**Screening single layers for a set value of electron affinity**

The goal is a crystal with an electron affinity of 5.14 eV, within 0.08 eV, from among 8 single layers. Each candidate is computed separately using LAK in VASP 6.6.1. The crystal structures were relaxed beforehand with PBE. The band gap of each candidate is known from earlier calculations and is listed below.

```json
[
  {"candidate": "Bi2Te3", "band gap (eV)": 1.4},
  {"candidate": "MgSnI6", "band gap (eV)": 1.6},
  {"candidate": "HfSnS4", "band gap (eV)": 1.0},
  {"candidate": "Bi2S3", "band gap (eV)": 1.7},
  {"candidate": "TiSnS4", "band gap (eV)": 0.7},
  {"candidate": "ZrSnS4", "band gap (eV)": 0.9},
  {"candidate": "Sb2Se3", "band gap (eV)": 1.1},
  {"candidate": "InTe", "band gap (eV)": 1.9}
]
```

Previous results for single layers relate the two properties. Those with a larger band gap mostly have a smaller electron affinity, and this directs the choice.

The first candidate is HfSnS4. Its electron affinity comes out as 6.09 eV.

To bring the value down, a candidate with a larger band gap is taken: MgSnI6, at 1.6 eV. The result is 5.15 eV.

The target was 5.14 eV. This crystal meets it within the tolerance, so the search stops here.